Screening crystals that contain lithium for a target maximum zone-centre phonon frequency without LO shift

Which of 10 crystals that contain lithium has a maximum zone-centre phonon frequency without LO shift of 390 cm⁻¹, within 20 cm⁻¹? The maximum zone-centre phonon frequency without LO shift is calculated with PBEsol in VASP, one candidate at a time.

The mean atomic mass of each candidate, known beforehand, is listed below.

| candidate | structure | mean atomic mass (u) |
|---|---|---|
| LiGaS2 | I-42d | 35 |
| LiTaS2 | P6_3/mmc | 63 |
| LiZrAlPd | F-43m | 58 |
| Li2La | P6/mmm | 51 |
| Li2Ag | P6/mmm | 41 |
| LiAsO3 | R-3c | 26 |
| LiO | P-62m | 11 |
| Li3SbO4 | I4/mmm | 26 |
| KLiS2 | P6_3/mmc | 28 |
| LiAgSe | half-Heusler | 65 |

Among crystals that contain lithium, a higher mean atomic mass has mostly gone with a lower maximum zone-centre phonon frequency without LO shift in earlier results, and the search uses this. We start with LiAgSe and obtain 237 cm⁻¹. Too low, so next comes a crystal with a lower mean atomic mass: Li2La, at 51 u. It gives 288 cm⁻¹. The value falls short of the target, so the next candidate has a lower mean atomic mass. Li2Ag, at 41 u, gives 408 cm⁻¹. This crystal matches the target value 390 cm⁻¹, so the search stops after three runs.